At which pressure does the minimum direct gap of AlAs (zinc blende) reach 3.036 eV, within 0.030 eV? HSE06 calculations in PySCF answer this. We take the crystal structures from an earlier relaxation with PBEsol. Runs are possible at 0, 2, 4 and 6 GPa, and at no other setting.

We start at 0 GPa and obtain 2.809 eV. The run at the extreme setting returns a value below the target. This leaves settings on one side only, and the next candidate there is 2 GPa. It yields 3.039 eV. That is close enough to the target 3.036 eV, and the search ends. It takes two runs in total. Interpolating between the runs, exactly 3.036 eV would occur at about 1.97 GPa.